### Selecting among crystals of space group I-4 by effective hole mass

Which of 11 crystals of space group I-4 has an effective hole mass of 0.053 mₑ, within 0.010 mₑ? To answer this, the effective hole mass is calculated with r2SCAN in GPAW for one candidate after another. The following table gives the minimum direct gap of the candidates, based on earlier calculations.

```json
[
  {"candidate": "Be4HgTe5", "minimum direct gap (eV)": 2.6},
  {"candidate": "In2HgSe4", "minimum direct gap (eV)": 1.1},
  {"candidate": "KLaZrHfO6", "minimum direct gap (eV)": 4.4},
  {"candidate": "Si9Ge", "minimum direct gap (eV)": 1.5},
  {"candidate": "AlGaCdTe4", "minimum direct gap (eV)": 2.1},
  {"candidate": "Li2AlInTe4", "minimum direct gap (eV)": 2.3},
  {"candidate": "ZnBeSn2As4", "minimum direct gap (eV)": 0.8},
  {"candidate": "Ga4InSb5", "minimum direct gap (eV)": 0.4},
  {"candidate": "Si9C", "minimum direct gap (eV)": 1.4},
  {"candidate": "ZnGa2Se4", "minimum direct gap (eV)": 2.0},
  {"candidate": "Si4Ge5Sn", "minimum direct gap (eV)": 1.5}
]
```

For crystals of space group I-4, earlier results indicate that the effective hole mass is mostly larger where the minimum direct gap is larger. The choice of candidates follows this trend. First, In2HgSe4 is calculated, giving 0.270 mₑ. Since the value is too high, the next choice is Ga4InSb5, with a smaller minimum direct gap of 0.4 eV. The result is 0.054 mₑ. This is the crystal the search was looking for.